# Locating the target linear thermal expansion coefficient at 300 K in a screen of crystals of space group P2/c

Using PET-OMAD-S in UPET 0.3.1, we calculate the linear thermal expansion coefficient at 300 K of 9 crystals of space group P2/c one by one until one reaches 9.47 ×10⁻⁶/K within 0.20 ×10⁻⁶/K. Earlier calculations have already provided the bulk modulus of every candidate:

```
candidate  bulk modulus (GPa)
TaInO4                 175.42
NbGaO4                 195.97
ScTaO4                 175.65
YTaS4                   77.50
NbInO4                 168.37
NbAlO4                 204.61
YTaSe4                  64.60
ScNbO4                 165.70
YTaO4                  148.15
```

Among crystals of space group P2/c, a higher bulk modulus has mostly gone with a smaller linear thermal expansion coefficient at 300 K in earlier results, and the choice follows this.

1. Run 1, NbInO4: 3.87 ×10⁻⁶/K.
2. Below target. The next candidate, YTaSe4, has a lower bulk modulus of 64.60 GPa and gives 9.54 ×10⁻⁶/K.

This is the crystal that was looked for, and the search ends.